Matching a wanted substitution energy within silver-doped crystals

This search looks among 11 silver-doped crystals for one whose substitution energy is 1.320 eV within 0.200 eV, calculating candidates one by one with PET-OMat-S in UPET.

The distance to the site's neighbours of each candidate is known from earlier calculations and is listed in the following table.

| candidate | crystal structure | defect | mean distance to neighbours (Å) |
|---|---|---|---|
| Mg14ZnGa | Amm2 | Ag-doped, cell of 32 atoms | 3.07 |
| ZnCd2HgSe4 | Cm | Ag-doped, cell of 32 atoms | 2.67 |
| FeCo | CsCl type | Ag-doped, cell of 32 atoms | 2.57 |
| MgW | Cmmm | Ag-doped, −1% biaxial strain in the (010) plane, cell of 36 atoms | 2.97 |
| MgF2 | rutile | Ag-doped, +1.5% biaxial strain in the (001) plane, cell of 24 atoms | 2.23 |
| CoNi2S4 | I4_1/amd | Ag-doped, cell of 28 atoms | 2.41 |
| MgCN2 | R-3m | Ag-doped, cell of 64 atoms | 2.44 |
| Ge2Sn4Te5Se | P3m1 | Ag-doped, cell of 36 atoms | 3.13 |
| LuInAu2 | Heusler | Ag-doped, cell of 32 atoms | 3.02 |
| MnB2 | P6/mmm | Ag-doped, cell of 24 atoms | 2.41 |
| ScNi2 | cubic Laves | Ag-doped, cell of 24 atoms | 2.54 |

Among silver-doped crystals, a larger distance to the site's neighbours has mostly gone with a lower substitution energy in earlier results, which helped direct the search. The first calculation, for Ag-doped MgW, yields 0.042 eV. Since the result lies below the target, we turn to a crystal with a smaller distance to the site's neighbours, namely Ag-doped ZnCd2HgSe4 (2.67 Å), which yields 0.422 eV. The result is below the target, so Ag-doped FeCo, with a smaller distance to the site's neighbours of 2.57 Å, is calculated next and gives 1.235 eV. The search thus ends with this crystal as the one that was sought.